This example shows how to search 9 crystals that contain strontium for a minimum direct gap of 2.8 eV, to within 0.1 eV, by calculating the minimum direct gap of one candidate at a time with HSE06 in VASP.

From earlier calculations we already know the formation energy of each candidate:

| candidate | formation energy (eV/atom) |
|---|---|
| Sr5TeSe4 (I4/m) | −2.19 |
| SrTaNO2 (P4mm) | −2.49 |
| Sr2HfTiO6 (I4/m) | −3.43 |
| SrS2 (Immm) | −1.47 |
| Sr2CaTe3 (P-3m1) | −1.91 |
| SrTiO3 (R-3c) | −3.32 |
| SrSnO3 (Imma) | −2.31 |
| Sr2ScBiO6 (R-3) | −2.52 |
| SrHfO3 (I4/mcm) | −3.55 |

In earlier results for crystals that contain strontium, the formation energy and the minimum direct gap mostly move in opposite directions, with a higher formation energy going with a smaller minimum direct gap. This tells us which candidate to pick.

The first candidate is SrHfO3. Its minimum direct gap comes out as 5.7 eV. Too high. Following the rule of thumb, we move to a higher formation energy and try SrS2 (−1.47 eV/atom), which gives 2.8 eV. That is close enough to the target of 2.8 eV, so the search ends with this crystal.